Search over strain along [001] under uniaxial stress for a set phonon-limited resistivity at 300 K of TaCo3 (Cu3Au type)

The question is which strain along [001] under uniaxial stress brings the phonon-limited resistivity at 300 K of TaCo3 (Cu3Au type) to 12.38 μΩ cm, within 0.05 μΩ cm. Calculations with PBEsol in the unnamed code answer it. The available settings are -1, 0, +1 and +2 %. No others can be run.

Starting at 0 % yields 11.52 μΩ cm. The value falls short of the target. One run cannot show which way to go. A second run at +2 % gives 12.40 μΩ cm. The result lies within the tolerance. No further runs are needed.